### Target density in crystals of space group Pm-3n

We look for a density of 6.19 g/cm³, within 0.20 g/cm³, among 9 crystals of space group Pm-3n. Each candidate gets its own PBE calculation in VASP 6.6.1.

For guidance, here is the known mean atomic mass of each candidate:

```
candidate	mean atomic mass (u)
VS3	37
Al3Ru	46
Si	28
Mo	96
CuI	95
Os	190
Ti3Pt	85
Fe	56
Br	80
```

We rely on a trend seen in crystals of space group Pm-3n. There, the density is mostly higher when the mean atomic mass is higher. The trend applies only to crystals of space group Pm-3n.

1. The search begins with Si. The result is 3.15 g/cm³.
2. The result is below the target, so we pick a crystal with a higher mean atomic mass. This is Fe, with 56 u. It yields 8.06 g/cm³.
3. The last two results, joined by a straight line, suggest a mean atomic mass of about 45 u. Next is Al3Ru, whose mean atomic mass of 46 u comes nearest. It gives 5.11 g/cm³.

The range from 46 u to 56 u is where the wanted mean atomic mass should lie. That range follows from the results so far and the rule that guided the search. It contains no untried candidate. The closest result was 5.11 g/cm³, for Al3Ru. The search ends here without a match.